**Matching a wanted Debye temperature within a set of crystals of space group Cm**

Among 13 crystals of space group Cm, one with a Debye temperature of 178.25 K, within 20.00 K, is sought. Calculations with SevenNet-l3i5 in SevenNet are run one candidate at a time.

For each candidate, earlier calculations provide the volume per atom. These values are given in the table.

```
candidate	volume per atom (Å³)
LaScTa2O8	13.91
Al6PN5	11.85
MgZnCd2Hg2O6	15.86
W3MoSi7Ge	13.93
Ga2InAsP2	23.55
Y2SiGeO7	13.98
Mg3Cd2Te3Se2	32.31
Cu2SnS3	20.65
Zn2CdNiO4	13.42
ZnSiO3	10.76
B6PN5	6.68
Al5CoCu	14.31
Ga6PN5	12.86
```

Earlier results for crystals of space group Cm show a trend. Those with a larger volume per atom mostly have a lower Debye temperature. We use this to guide the choice.

Zn2CdNiO4 is the first candidate. It gives 254.69 K. The value exceeds the target. Al5CoCu, whose volume per atom is larger at 14.31 Å³, is calculated next. It gives 416.42 K. The result for Al5CoCu went the wrong way. The volume per atom is clearly not the only factor. The search goes on. Since the value is too high, we move to a larger volume per atom. The candidate is Cu2SnS3 (20.65 Å³), which gives 236.51 K. The last two results, on a straight line, put the target near 22.70 Å³ in volume per atom. The nearest remaining candidate, Ga2InAsP2 (23.55 Å³), gives 320.22 K. The result for Ga2InAsP2 moved away from the target, against the rule of thumb. So the volume per atom is not all that counts. The search goes on. Since the value is too high, we move to a larger volume per atom. The candidate is Mg3Cd2Te3Se2 (32.31 Å³), which gives 183.03 K. The result is close enough to the target of 178.25 K. This crystal is the answer, found after five runs.